# A target mean nearest-neighbour distance among crystals that contain iron

Here are 14 crystals that contain iron. We want one whose mean nearest-neighbour distance comes to 2.422 Å, within 0.020 Å. Candidates are calculated one after another with SevenNet-0 in SevenNet.

The following table lists the known mean atomic mass of each candidate:

| candidate | structure | mean atomic mass (u) |
|---|---|---|
| FeSe | NiAs type | 67 |
| Fe2CoNi5 | Pmmm | 58 |
| Fe2CoNi | Pmm2 | 57 |
| TiFeCoPt | P4mm | 89 |
| MnFe5 | C2/m | 56 |
| ScFeO3 | R3c | 30 |
| FeNiB2 | I-4m2 | 34 |
| FeCo | R-3m | 57 |
| LiFeF4 | I4_1/amd | 23 |
| Ca3FeN3 | P6_3/m | 31 |
| MnFe2Ge | Heusler | 60 |
| Fe2CoNiB4 | Pm | 34 |
| Mn2Fe2CoNi3 | P4mm | 57 |
| FeBiS3 | R3m | 72 |

For crystals that contain iron, the mean atomic mass and the mean nearest-neighbour distance tend to rise together. Earlier results show that a higher mean atomic mass mostly means a larger mean nearest-neighbour distance. The search follows that hint. First up is FeNiB2, with a result of 1.958 Å. The result is too low. The next pick is FeSe, with a higher mean atomic mass of 67 u. It returns 2.519 Å. The last two results define a straight line. It reaches the target at a mean atomic mass of roughly 61 u. MnFe2Ge, at 60 u, is the nearest candidate left, and it gives 2.470 Å. Following a straight line through the last two points leads to a mean atomic mass of about 53 u. Among the remaining crystals, MnFe5 is closest, at 56 u. It yields 2.435 Å. The result falls within the tolerance. This is the crystal the search set out to find.